Finding the biaxial strain in the (0001) plane at which Na2TaNbO6 (R3) reaches a target minimum direct gap

We look for the biaxial strain in the (0001) plane that brings the minimum direct gap of Na2TaNbO6 (R3) to 3.26 eV (tolerance 0.01 eV), using r2SCAN in VASP 6.6.1. Runs are possible only at -1, 0, +1 and +2 %.

A run at +1 % opens the search with 3.17 eV.

The value lies below the target, and a single point gives no direction. We therefore try +2 % and get 3.10 eV.

By a straight line through the two latest runs, the target falls at about -0.3 %. The closest setting, 0 %, yields 3.26 eV.

The result is close enough to the target of 3.26 eV. The search stops here.